### Effect of share of Hg replaced by Zn on the maximum zone-centre vibration frequency of CdHg3S4 (P-43m)

The question is which share of Hg replaced by Zn brings the maximum zone-centre vibration frequency of CdHg3S4 (P-43m) to 260.2 cm⁻¹, within 4.0 cm⁻¹. It is answered with MACE-MPA-0 in MACE 0.3.16. Values are available at 0, 33.3, 66.7 and 100 %. Other settings have no entries.

We start at 66.7 %. This gives 284.8 cm⁻¹.

Too high. A single run gives no direction, so we try 0 %. The result is 252.6 cm⁻¹.

The target lies between the results at 0 % and 66.7 %. So the next run is at 33.3 %, between them. It gives 271.7 cm⁻¹.

The results for 0 % and 33.3 % lie on either side of 260.2 cm⁻¹. No setting lies between them. Neither result is within the tolerance. The best one is 0 %, which gives 252.6 cm⁻¹. A straight line gives about 13 % for the target.

The table below lists all runs described above, in the order they were made.

| share replaced (%) | max. vibration at Γ (cm⁻¹) |
|---|---|
| 66.7 | 284.8 |
| 0 | 252.6 |
| 33.3 | 271.7 |